**Searching films that contain chlorine for a chosen electron affinity**

Which of 11 films that contain chlorine has an electron affinity of 1.22 eV, within 0.10 eV? We calculate the electron affinity for one candidate at a time with PBEsol in Quantum ESPRESSO 7.5. The table below shows the mean nearest-neighbour distance of each candidate, as found in earlier calculations.

```
candidate       crystal structure                    film  mean nearest-neighbour distance (Å)
Hg2P3Cl(001)                 C2/c                   3.7 Å                               2.3558
CaCl2(111)               fluorite                  15.3 Å                               2.8607
ZnCl2(010)                 Pna2_1                   7.8 Å                               2.2007
NaCl(110)               rock salt                   9.9 Å                               2.7387
LiCl(110)               rock salt                   9.0 Å                               2.4280
Na2MnCl4(010)                Pbam                  17.6 Å                               2.5551
CsCl(110)               rock salt                   9.7 Å                               3.3182
CuCl(110)                       –  9 Å, Cl at the surface                               2.2468
SrCl2(111)               fluorite                   4.0 Å                               3.0191
MnZnCl2F2(100)               Cmmm                   6.8 Å                               2.1208
Sb2PClO(100)               P4/nmm                   7.8 Å                               2.3937
```

In films that contain chlorine, a larger mean nearest-neighbour distance tends to come with a smaller electron affinity. Earlier results show this, and it steers the next pick.

We start with LiCl(110), which gives 1.54 eV.

This lies above the target. We move to a larger mean nearest-neighbour distance and pick Na2MnCl4(010) (2.5551 Å). It gives 3.30 eV.

With Na2MnCl4(010), the value moved away from the target. So the mean nearest-neighbour distance does not settle the result by itself. We keep searching. Since the value is too high, the next candidate has a larger mean nearest-neighbour distance. That is CsCl(110), with 3.3182 Å. Its result is 1.20 eV.

So this crystal is the one. The search took three runs.